Sought: the biaxial strain in the (0001) plane at which SiSn2C (R3m) has a volume per atom of 21.902 Å³, within 0.040 Å³. Calculations with PBE in CP2K. The available settings are limited to -1, -0.5, 0, +0.5 and +1 %.

Starting at 0 %, the result is 22.268 Å³. It is known that stretching a crystal usually gives it more volume. With the value too high, this favours -0.5 %, which gives 22.090 Å³. By a straight line through the last two runs, the target lies at about -1.03 %. Run at -1 %, the nearest available: 21.915 Å³. That matches 21.902 Å³ within tolerance, and the search stops here, after three runs.